We want to know at which biaxial strain in the (001) plane the mean nearest-neighbour distance of PbS (rock salt) comes to 2.9925 Å, allowing a deviation of 0.0010 Å. Calculations with PBE in Quantum ESPRESSO 7.5 give the answer. The set of allowed settings is limited to 0, +1.2, +2.4 and +3.6 %.

At +3.6 %, the first run gives a value of 2.9738 Å.

The first run used a setting at one end of the range, and its value came out too low. Only settings on one side remain, so the next run uses +1.2 %. It gives 2.9923 Å.

This is within the tolerance, so the search ends after two runs.